A density of 7.77 g/cm³, within 0.02 g/cm³, was sought for GeSnPb4 (P3m1) by varying the pressure. All runs were performed with MACE-MPA-0 in MACE 0.3.16. Runs are restricted to the settings 0, 0.5, 1 and 1.5 GPa.

The search was begun at 0 GPa, where 7.48 g/cm³ was obtained. The result up to this point was too low. This, together with the fact that pressure raises the density, led to 0.5 GPa being calculated next, and 7.60 g/cm³ was obtained. According to a straight line through the two latest results, the target lies at about 1.21 GPa. At 1 GPa, the nearest possible setting, 7.72 g/cm³ was obtained. The change was in the correct direction but insufficient. A run at 1.5 GPa, further along, gave 7.83 g/cm³. Between 1 GPa and 1.5 GPa, two neighbouring settings, the target of 7.77 g/cm³ is passed, but neither result lies within the tolerance. The nearer one belongs to 1 GPa and amounts to 7.72 g/cm³. On a straight line between the two, the target would be reached at about 1.23 GPa.

The table below gives every run in the sequence in which it was carried out.

```
pressure (GPa),density (g/cm³)
0,7.48
0.5,7.60
1,7.72
1.5,7.83
```